### Finding the share of In replaced by Al at which In5Sb2P3 (Cm) has a desired lattice parameter a

The aim was to find the share of In replaced by Al at which In5Sb2P3 (Cm) attained a lattice parameter a of 13.640 Å within 0.050 Å. Calculations were performed with PBEsol in VASP. Only the settings 0, 40, 60, 80 and 100 % were available for the calculations.

The first run, at 0 %, gave 14.339 Å. An extreme setting was used first, and its result was too high. This left settings on one side only. Of these, 60 % was calculated next, with a result of 13.833 Å. Drawing a straight line through the last two points gave an estimate of about 83 %. The nearest available setting was 80 %, which gave 13.648 Å. This value fell within the tolerance, so the search was concluded after three runs.